At which biaxial strain in the (0001) plane does MgPb2Se3 (P-3m1) have a density of 7.048 g/cm³? A deviation of up to 0.020 g/cm³ is accepted. The search uses PET-OMat-S calculations run in UPET 0.3.1. Runs are possible only at the following settings: -2.4, -1.2, 0, +1.2 and +2.4 %.

Run 1: 0 %. Result: 6.952 g/cm³. Status: the value is too low. Known relation: stretching a crystal usually lowers its density. Next setting: −2.4 %. Result: 7.146 g/cm³.

Drawing a straight line through the last two runs puts the target at about −1.2 %. The run is made at −1.2 %, as close as possible. It gives 7.049 g/cm³. The target of 7.048 g/cm³ is met within the tolerance. The search stops here.

The following table gives every run described so far. The rows follow the order in which the runs were made.

```
strain (%)  density (g/cm³)
0                     6.952
−2.4                  7.146
−1.2                  7.049
```